For Sc2Al2InN5 (R-3m), the question is which strain along [0001] under uniaxial stress yields a minimum direct gap of 2.29 eV within 0.01 eV. Calculations with LDA, carried out in FLEUR MaX-R8.1, provide the answer. The crystal structures entering these calculations had been relaxed with PBEsol in a prior step. No settings other than -1, 0, +1 and +2 % were considered in the runs.

The search opens with a run at 0 %, which gives 2.22 eV.

The value lies below the target. Since one run alone cannot show the direction, we try -1 % next and obtain 2.29 eV. This meets the target of 2.29 eV within the tolerance, which concludes the search after two runs.